# Finding a crystal with a set volume per atom among crystals of three elements

The question for this entry: which of 10 crystals of three elements has a volume per atom of 26.1 Å³, within 1.0 Å³? We calculate the volume per atom with PBE in SIESTA 5.4.2, one candidate at a time. For every candidate we already know the mean atomic mass. It is listed below.

```
candidate          mean atomic mass (u)
Mg3ZnS4 (Pm-3m)                      33
BaLi10La (Pmmm)                      29
HfTiO4 (I4_1/amd)                    48
Ti3SiO4 (Imm2)                       29
CdHg4Te5 (I-4m2)                    155
K4HBr3 (Pm-3m)                       50
TaPO4 (Cmcm)                         46
Sr2AuC (Cmcm)                        96
MnCd4Te5 (Imm2)                     114
Mo3SiC4 (P-43m)                      45
```

A useful guide for crystals of three elements: in earlier results, a higher mean atomic mass mostly came with a larger volume per atom. We choose candidates with this in mind.

The first candidate is K4HBr3. Its volume per atom comes out as 35.6 Å³. That is too high, so next we take a crystal with a lower mean atomic mass: BaLi10La, whose mean atomic mass is 29 u. It gives 26.2 Å³. This is close enough to the target of 26.1 Å³, and the search ends with this crystal after two runs.